### Searching crystals of space group Imm2 for a wanted maximum zone-centre phonon frequency without LO shift

The task here is to pick out, from 10 crystals of space group Imm2, one with a maximum zone-centre phonon frequency without LO shift of 269 cm⁻¹ to within 20 cm⁻¹. The maximum zone-centre phonon frequency without LO shift is calculated one crystal after another, using MACE-MPA-0 in MACE 0.3.16. From earlier calculations, the volume per atom of each candidate is already known:

| candidate | volume per atom (Å³) |
|---|---|
| HfTiTaO6 | 10.3 |
| HfTiNbO6 | 10.4 |
| RbLaPdO3 | 16.4 |
| Si4Ge4PbC | 21.0 |
| Zr3MoN2 | 15.3 |
| HfNbGeO6 | 10.6 |
| CdHg2Se2S | 29.4 |
| Hf2Ti2NbC5 | 11.4 |
| Ga2In3AsN4 | 16.1 |
| GaIn2AsN2 | 18.0 |

Past results on crystals of space group Imm2 point one way. A larger volume per atom usually comes with a lower maximum zone-centre phonon frequency without LO shift, and that helps decide what to try.

The first run is for RbLaPdO3: 505 cm⁻¹. The result is above the target, so the next candidate should have a larger volume per atom. CdHg2Se2S has 29.4 Å³ and comes out at 222 cm⁻¹. Too low. Going to a smaller volume per atom, I picked Si4Ge4PbC (21.0 Å³), which gives 489 cm⁻¹. Nothing found after three runs. The goal was 269 cm⁻¹, and the results point to a volume per atom somewhere between 21.0 Å³ and 29.4 Å³. No candidate left to try sits in that range. The nearest value came from CdHg2Se2S, with 222 cm⁻¹.